The task is to find the pressure at which the volume per atom of GaCdCuO3 (P3m1) reaches 10.94 Å³, within 0.04 Å³. Calculations with PBEsol in Quantum ESPRESSO answer this. Calculations are available only at 0, 4, 8 and 12 GPa.

A first calculation at 8 GPa yields 10.46 Å³. A result that is too low calls for a change of setting. The change is chosen because pressure lowers the volume per atom. 0 GPa is taken next. It yields 10.97 Å³.

The tolerance is met. The search took two runs in total. By interpolation, the setting for exactly 10.94 Å³ is about 0.47 GPa.